**Selecting from crystals of space group Cmmm by Grüneisen parameter**

Out of 15 crystals of space group Cmmm, one with a Grüneisen parameter of 1.726 is sought, within 0.020. Each candidate is calculated in turn with PBEsol in VASP.

For each candidate, the Debye temperature is already known from previous calculations. The table lists these values.

| candidate | elastic Debye temperature (K) |
|---|---|
| TiAl3 | 552.8 |
| SrLaCu4Si4 | 432.6 |
| TaW3 | 349.5 |
| TaNbMo2 | 345.5 |
| Si2GeSnO8 | 801.6 |
| TiMo | 328.9 |
| ScZrCo4Si4 | 585.9 |
| ZrHfCo4Si4 | 541.1 |
| VAl | 582.4 |
| TiNbMo2 | 374.7 |
| Al3Pt5 | 320.6 |
| ZrHfNi4Si4 | 475.1 |
| SrCaFe4As4 | 391.1 |
| TiSi3O8 | 1032.9 |
| TaMo3 | 404.9 |

Earlier results for crystals of space group Cmmm show that those with a higher Debye temperature mostly have a smaller Grüneisen parameter. This guides the choice of the next candidate.

For a start, SrLaCu4Si4 is taken. Its Grüneisen parameter is 1.666.

That is too low, so the next candidate has a lower Debye temperature: SrCaFe4As4, with 391.1 K. It gives 1.563.

Contrary to the rule of thumb, SrCaFe4As4 takes the value away from the target. So the Debye temperature does not settle everything. The search proceeds. Since the value is too low, Al3Pt5 is chosen next for its lower Debye temperature, 320.6 K. It gives 2.567.

By a linear estimate from the last two results, the target lies near a Debye temperature of 379.7 K. The closest candidate left is TiNbMo2 (374.7 K). It gives 1.641.

The last two results, on a straight line, point to a Debye temperature of about 369.7 K. Among those left, TaW3 is closest with 349.5 K. Its result is 1.643.

The value lies below the target, so the next candidate needs a lower Debye temperature. TiMo, with 328.9 K, gives 1.714.

This crystal is the one that was looked for, and the search ends after six runs.